Calculations with PBE, carried out in SIESTA, were used to determine the pressure at which the lattice parameter a of Li2AuGe (F-43m) equals 6.265 Å within 0.006 Å. Results exist for the settings 0, 1.5, 3 and 4.5 GPa only. Intermediate settings were not computed.

The first run, at 4.5 GPa, gives 6.144 Å. As pressure usually shortens the lattice parameters, and the value obtained so far was too low, the search continued with 1.5 GPa. The result was 6.221 Å.

On a straight line through the last two results, the target lies at approximately −0.2 GPa. At 0 GPa, the closest available setting, the value is 6.264 Å. This is within the tolerance, and the search ends here.